# Screening crystals of space group I4/mmm for a chosen mean nearest-neighbour distance

The target is a mean nearest-neighbour distance of 2.83 Å, within 0.03 Å, among 9 crystals of space group I4/mmm. Each candidate is calculated separately with PBEsol in VASP.

The mean atomic mass of each candidate is already known:

| candidate | mean atomic mass (u) |
|---|---|
| Hf4VC5 | 82.50 |
| Ti3Mo2N5 | 40.55 |
| Li3Al | 11.95 |
| La2Cu2PbO6 | 64.37 |
| Al3Sb | 50.68 |
| Ti2NbCN2 | 38.11 |
| YbPd2Pb2 | 160.06 |
| NaAg2BN2 | 46.26 |
| InTl5Bi6 | 199.22 |

The choice is guided by earlier results for crystals of space group I4/mmm: where the mean atomic mass is higher, the mean nearest-neighbour distance is mostly larger as well. The first candidate is InTl5Bi6, with a mean nearest-neighbour distance of 3.36 Å. This is more than the target, which points toward a lower mean atomic mass. Hf4VC5, with 82.50 u, gives 2.19 Å. A linear estimate from the last two results points to a mean atomic mass of about 146.35 u. The nearest remaining candidate is YbPd2Pb2, at 160.06 u, which gives 2.84 Å. Being close enough to 2.83 Å, this crystal ends the search.